# Finding the thickness of a film with (10-10) faces that gives BP (wurtzite) a desired band gap

The question here is at which thickness of a film with (10-10) faces the band gap of BP (wurtzite) reaches 0.35 eV, within 0.01 eV. Calculations with PBEsol in GPAW are used to answer it. Calculations are available only at the following settings: 8.3, 11, 13.8 and 16.5 Å.

The search opens with a run at 11 Å, which gives 0.46 eV. Being above the target, this result calls for a second run to find the trend. At 13.8 Å we obtain 0.39 eV. Continuing in the same direction to 16.5 Å gives 0.35 eV, as the previous step had not gone far enough. With that, the target is met within the tolerance, and the search ends.